Which of 12 point defects in crystals that contain caesium has a change in volume per atom of 13.41 %, within 0.10 %? The change in volume per atom is calculated with PET-MAD-S 1.6 in UPET, one candidate at a time. The distance to the site's neighbours of each candidate, known from earlier calculations:

| candidate | crystal structure | defect | mean distance to neighbours (Å) |
|---|---|---|---|
| CsLaSi4 | C222_1 | 12.5% K | 3.7123 |
| Cs2SiSe4 | C2/m | Ga-doped, cell of 28 atoms | 2.4146 |
| CsBi2 | cubic Laves | Cd-doped, cell of 24 atoms | 3.3004 |
| Cs2SnI6 | Fm-3m | Bi-doped, cell of 36 atoms | 3.0852 |
| CsBC7 | Amm2 | 14.3% P | 1.6920 |
| CsGaRe2O6 | P4/mmm | Nb-doped, cell of 30 atoms | 2.0535 |
| CsRbPtI6 | F-43m | Ba-doped, cell of 36 atoms | 3.8947 |
| Cs2SeBr6 | Fm-3m | Ba-doped, cell of 36 atoms | 3.6613 |
| Cs3Sb2Cl9 | P321 | Te-doped, cell of 28 atoms | 2.8720 |
| CsAu | CsCl type | Zn-doped, cell of 32 atoms | 3.8256 |
| Cs2TeI6 | Fm-3m | Sb-doped, cell of 36 atoms | 3.0028 |
| Cs2WCl6 | Fm-3m | Se-doped, cell of 36 atoms | 2.2710 |

Earlier results show a pattern for point defects in crystals that contain caesium. Those with a larger distance to the site's neighbours mostly have a smaller change in volume per atom, which guides the next pick.

Calculated first, Se-doped Cs2WCl6 has a change in volume per atom of 0.76 %.

Below the target. A smaller distance to the site's neighbours is tried with CsBC7 with 14.3% P (1.6920 Å), which gives 13.37 %.

This is the crystal the search was for, and no further candidate is checked.